The band gap of SiC (P3m1) was to be brought to 1.63 eV, within 0.01 eV, by choice of the biaxial strain in the (0001) plane. The runs used PBEsol in GPAW 26.7.0. No runs were possible between or beyond the listed settings, which were -3.6, -2.4, -1.2 and 0 %.

The search began at 0 %, which gave 1.69 eV.

With the first run already at the end of the available settings and its result too high, only one side was left to search. The run at -1.2 % followed and gave 1.63 eV.

The result fell within the tolerance, and no further runs were needed.